Calculations with PBEsol in Quantum ESPRESSO are run on one candidate at a time to find which of 11 yttrium-doped crystals has a change in volume per atom of 2.03 %, within 0.20 %. The table sets out the distance to the site's neighbours of every candidate, as known from earlier calculations.

| candidate | crystal structure | defect | mean distance to neighbours (Å) |
|---|---|---|---|
| SrTiO3 | cubic perovskite | Y-doped, cell of 40 atoms | 2.670 |
| BaPd2As2 | I4/mmm | Y-doped, cell of 25 atoms | 3.378 |
| LaCu2 | P6/mmm | Y-doped, cell of 36 atoms | 3.037 |
| Ba3N | P6_3/mcm | Y-doped, cell of 24 atoms | 2.177 |
| CaLa2S4 | I-42d | Y-doped, cell of 28 atoms | 2.895 |
| CaSi | Cmcm | Y-doped, cell of 32 atoms | 3.407 |
| ZrZn2 | cubic Laves | Y-doped, cell of 24 atoms | 3.099 |
| CaHF | half-Heusler | Y-doped, cell of 24 atoms | 2.302 |
| ScGaN2 | R-3m | Y-doped, cell of 28 atoms | 2.290 |
| SnO2 | P4_2/mnm | Y-doped, cell of 24 atoms | 2.205 |
| MgZn2O3 | P3m1 | Y-doped, cell of 36 atoms | 2.149 |

Earlier results for yttrium-doped crystals show that those with a larger distance to the site's neighbours mostly have a smaller change in volume per atom, which guides the choice. First comes Y-doped ScGaN2. Its change in volume per atom is 2.28 %. Too high, so the search moves to a larger distance to the site's neighbours and takes Y-doped SrTiO3, with 2.670 Å. The result is -0.57 %. Drawing a straight line through the last two points gives a distance to the site's neighbours of roughly 2.323 Å. Nearest among the rest is Y-doped CaHF (2.302 Å), yielding -0.02 %. Search closed without a match. On the results so far and the rule guiding the search, the wanted crystal should have a distance to the site's neighbours between 2.290 Å and 2.302 Å, but none of the untried candidates falls within that range. The nearest result was that of Y-doped ScGaN2, at 2.28 %.